## Control of the transverse strain of AlGaBi2 (P-4m2) by strain along [001] under uniaxial stress

PET-OMat-S+D3(BJ) calculations with UPET 0.3.1 locate the strain along [001] under uniaxial stress giving AlGaBi2 (P-4m2) a transverse strain of -0.7 % (tolerance 0.1 %). The accessible settings are restricted to -2, -1, +1 and +2 %.

A first calculation at +1 % yields -0.4 %. The value is too high. Since a crystal that is stretched in one direction usually shrinks across it, the next setting is +2 %, which gives -0.7 %. This meets the target of -0.7 % within tolerance, ending the search after two runs.